Among 10 crystals of space group R-3, one with a band gap of 1.6 eV, within 0.2 eV, is sought. Candidates are calculated one at a time with vdW-DF-cx in SIESTA 5.4.2. The crystal structures were relaxed beforehand with PBE. Already available for each candidate is its mean atomic mass, as follows.

\begin{tabular}{lr}
\hline
candidate & mean atomic mass (u) \\
\hline
La2HfPbO6 & 75.95 \\
FeNiC2O6 & 23.46 \\
CrNiC2O6 & 23.07 \\
La3YO6 & 60.16 \\
ZnNiC2O6 & 24.41 \\
La3LuO6 & 68.77 \\
La3AlO6 & 53.97 \\
CaZrO3 & 35.86 \\
MnNiC2O6 & 23.36 \\
La3ScO6 & 55.77 \\
\hline
\end{tabular}

For crystals of space group R-3, earlier results show that the band gap is mostly larger when the mean atomic mass is higher, so the next candidate is chosen with that in mind. First up is CaZrO3, with a result of 4.7 eV. That lies above the target. Choosing a lower mean atomic mass leads to CrNiC2O6, at 23.07 u, which gives 0.0 eV. A straight line through the last two results puts the target at a mean atomic mass of about 27.42 u. Of those left, ZnNiC2O6 comes nearest (24.41 u), and it gives 1.5 eV. This crystal meets the target within the tolerance, which ends the search.